## Search among crystals of space group I-4m2 for a specified minimum direct gap

Among 10 crystals of space group I-4m2, the one with a minimum direct gap of 1.443 eV, within 0.100 eV, was sought. The minimum direct gap was calculated for one candidate at a time at the LDA level with Quantum ESPRESSO 7.5. The atomic positions and cell parameters had been optimized with r2SCAN before these calculations were performed.

Values of the mean atomic mass, available for all candidates beforehand, are collected below.

```
candidate	mean atomic mass (u)
ScTaO4	48.3
SiGeSn2O8	38.8
Ti2SiGeO8	27.0
Sc3Ge2N3O4	32.2
ScTaSiGeO8	37.9
Zn5SeS4	53.4
Al2InSb3	89.0
KInF4	38.3
KAlF4	23.7
Al2GaSb3	81.5
```

Among crystals of space group I-4m2, a higher mean atomic mass has been found in earlier results to go mostly with a smaller minimum direct gap, and the selection was guided accordingly.

The first candidate was ScTaSiGeO8, for which a minimum direct gap of 4.055 eV was obtained. Since the value exceeded the target, Al2GaSb3, with a higher mean atomic mass of 81.5 u, was calculated next, yielding 0.555 eV. This result is too low, so a crystal with a lower mean atomic mass was chosen next: ScTaO4, whose mean atomic mass is 48.3 u. It gave 2.976 eV. The value being above the target, the next candidate was Zn5SeS4, which has a higher mean atomic mass (53.4 u). It gave 1.625 eV. The search did not yield the wanted crystal. According to the rule followed and the results collected, its mean atomic mass should lie between 53.4 u and 81.5 u. No candidate that remains untried has a mean atomic mass in this interval. The closest result was obtained for Zn5SeS4, for which 1.625 eV was computed.